Calculations with PBEsol in VASP were used to find the pressure that brings the lattice parameter a of HfTi2Pb3O9 (Cmmm) to 5.5543 Å within 0.0040 Å. Within this data set, the setting takes the values 0, 2, 4, 6 and 8 GPa only.

The search starts at 0 GPa, with a result of 5.6311 Å. Because pressure usually shortens the lattice parameters and the present value is too high, setting 4 GPa was taken next. It gave 5.5901 Å. A linear estimate based on the last two runs gives about 7.5 GPa. Of the available settings, 8 GPa is closest. It yields 5.5534 Å. This is within the tolerance, and the search ends after three runs.